### Tuning the maximum zone-centre phonon frequency without LO shift of BaLiAs (P-6m2) by pressure

Target: a maximum zone-centre phonon frequency without LO shift of 377.00 cm⁻¹ ± 1.00 cm⁻¹ for BaLiAs (P-6m2). Parameter varied: pressure. Method: PBEsol, GPAW 26.7.0. The protocol allows calculations at 0, 0.5, 1 and 1.5 GPa and at no intermediate or further settings.

Run 1, at 0 GPa, gives 363.25 cm⁻¹. Since the result at the extreme setting was already too low, the search continues on the one remaining side with 1 GPa, which gives 376.80 cm⁻¹. The value is within the tolerance, which ends the search after two runs.